## Selecting from crystals that contain zirconium by density of states near the Fermi level

This record asks which of 9 crystals that contain zirconium has a density of states near the Fermi level of 0.64 states/eV per atom, to within 0.01 states/eV per atom. The density of states near the Fermi level is calculated for one candidate at a time with PBEsol in FLEUR MaX-R8.1. Geometry relaxation was done separately with LDA, and the resulting structures were used as they stood. Known values of mean atomic mass for all candidates:

```
candidate,mean atomic mass (u)
Zr2Ag (I4/mmm),96.8
ZrTaN2 (P-6m2),75.0
ZrN (rock salt),52.6
ZrTiSiGe (Pmm2),60.0
Zr6FeTe2 (P-62m),95.4
Zr2Au (I4/mmm),126.5
ZrTiN2 (P4/mmm),41.8
ZrVSi2 (Pmn2_1),49.6
ZrTa3Si4 (Pmm2),93.3
```

For crystals that contain zirconium, earlier results link a higher mean atomic mass to a higher density of states near the Fermi level in most cases, so candidates were chosen with this in mind.

Starting with ZrTiSiGe, the calculated density of states near the Fermi level is 0.40 states/eV per atom. To bring the value up, a candidate with a higher mean atomic mass is needed. Zr2Ag, whose mean atomic mass is 96.8 u, gives 0.65 states/eV per atom. The result lies within the tolerance, which makes this the crystal being looked for.